We searched 9 crystals that contain silicon for one with a band gap of 5.674 eV, within 0.200 eV, calculating the band gap of each candidate in turn with LDA in ABINIT. The table below gives the formation energy for each candidate, taken from calculations made earlier.

```
candidate           formation energy (eV/atom)
Si3Ge2C (P3m1)                          0.3141
TaAlSiGeO8 (I-4m2)                     −2.8671
Ni3PtSi8 (Pm-3m)                       −0.4549
MgSiO3 (R-3)                           −3.1591
SiO2 (P4_12_12)                        −3.1579
Si3SnO8 (R3m)                          −2.6382
Ni2Si (I4/mmm)                         −0.4580
V3Si (Pm-3n)                           −0.5162
Si3N4 (P31c)                           −1.5209
```

We used a trend seen in earlier results for crystals that contain silicon: a higher formation energy mostly went with a smaller band gap.

1. The first candidate was Si3SnO8, whose band gap came out at 3.262 eV.
2. That was too low, so a crystal with a lower formation energy came next: MgSiO3, whose formation energy was −3.1591 eV/atom. It gave 6.522 eV.
3. A linear estimate from the last two results placed the target near a formation energy of −3.0236 eV/atom. The closest remaining candidate was SiO2 (−3.1579 eV/atom), which gave 5.632 eV.

This crystal met the requirement, and no further candidates were checked.